This problem asks for the strain along [100] under uniaxial stress that brings the density of Nb2CN (P4/mmm) to 7.778 g/cm³, within 0.005 g/cm³. Each run is a PET-OMat-S calculation in UPET. Runs are possible at 0, +1.5, +3 and +4.5 %, and at no intermediate or other setting.

The first run, at 0 %, gives 7.817 g/cm³. With the value too high, the choice of the next setting follows from physics: stretching a crystal usually lowers its density. The run at +1.5 % gives 7.779 g/cm³. This is within the tolerance, and the search ends here.